Candidate search for a specified formation energy among crystals that contain copper

This search looked for a crystal among 15 crystals that contain copper whose formation energy was −0.71 eV/atom to within 0.07 eV/atom. Each candidate was calculated separately with r2SCAN+rVV10 in the unnamed code.

The following values of mean nearest-neighbour distance, one per candidate, came from earlier calculations.

```
candidate           mean nearest-neighbour distance (Å)
MgCd3Cu2O6 (P31m)                                  2.00
NiCuAgSn (Pmmm)                                    2.65
Ba2CuO3 (Immm)                                     2.19
Cu2PbO2 (I4_1/amd)                                 1.96
Al3NiCuRu (Amm2)                                   2.45
AlCu2BS4 (I-4)                                     2.07
K2CuCl4 (P4/mmm)                                   2.53
GaCu6Sn (P-6m2)                                    2.57
InNiCu2 (P4/mmm)                                   2.61
Al3Cu2Ag (P4/mmm)                                  2.61
Fe7Cu (Fm-3m)                                      2.56
ScIn2Cu3O6 (C2/m)                                  1.91
BaSrCu6O8 (Immm)                                   2.01
NiCu2 (fluorite)                                   2.33
Ti3Cu7Mo3 (R3m)                                    2.50
```

Among crystals that contain copper, a larger mean nearest-neighbour distance had mostly gone with a higher formation energy in earlier results, and the choice was guided by this. NiCu2 was calculated first and gave 0.52 eV/atom. Since the last result exceeded the target, ScIn2Cu3O6 was tried next, as its mean nearest-neighbour distance of 1.91 Å was smaller. It gave −1.76 eV/atom. A straight line through the last two results gave about 2.10 Å for the mean nearest-neighbour distance at the target. The candidate left closest to this was AlCu2BS4, at 2.07 Å, and it gave −0.76 eV/atom. Its result lay close enough to the target of −0.71 eV/atom, so this was the crystal that was looked for.